This memo sets out a search for the biaxial strain in the (001) plane giving InP (zinc blende) a band gap of 0.41 eV within 0.01 eV, using PBE+D4 calculations in VASP 6.6.1. For this study, calculations are possible at -2, -1, 0, +1 and +2 % and at no other setting.

We began at 0 %, which gives 0.63 eV. Too high, and the direction is not yet known, so a second point was taken at -1 %, giving 0.64 eV. That moved away from the target, so we went the other way, to +1 %, which gives 0.52 eV. On a linear estimate the target lies at roughly +2.8 %, so the next run was at +2 %. It gives 0.41 eV. The value falls within tolerance, which concludes the search after four runs.